Matching a wanted elastic constant C12 within a set of crystals that contain copper

Here we have 13 crystals that contain copper. We want one whose elastic constant C12 is 84.48 GPa, give or take 2.00 GPa. The runs use PET-MAD-S 1.6 in UPET 0.3.1, one candidate at a time.

Below is the formation energy of each candidate, as found in earlier calculations.

```
candidate   structure  formation energy (eV/atom)
Cu2AgSbS4       I-42m                       -0.29
GaCu2BS4          I-4                       -0.60
CuH2           rutile                        0.28
AlCuTe2           R3m                       -0.37
La2CuPdSb4      P-4m2                       -0.90
InCuAg2         I-4m2                        0.04
Ga2CuSbS2       I-4m2                       -0.45
CuIr2W         P4/mmm                       -0.14
Cu3Pt2           R-3m                       -0.05
Cu2HgSiS4       I-42m                       -0.52
CuAuPdSn2        P3m1                       -0.16
LaCuNCl           R3m                       -1.30
BaCu2AsP         I4mm                       -0.64
```

Among crystals that contain copper, a higher formation energy mostly goes with a higher elastic constant C12. Earlier results show this. It guides our choice. Our first choice is Cu3Pt2. The calculated elastic constant C12 is 126.03 GPa. This lies above the target. So we move to a lower formation energy. BaCu2AsP has -0.64 eV/atom and gives 28.02 GPa. Linear estimate puts the formation energy at about -0.30 eV/atom, so Cu2AgSbS4 (-0.29 eV/atom) is next. It gives 61.22 GPa. Too low. We need a higher formation energy, so we take CuIr2W (-0.14 eV/atom). It gives 83.86 GPa. With this crystal the search is complete.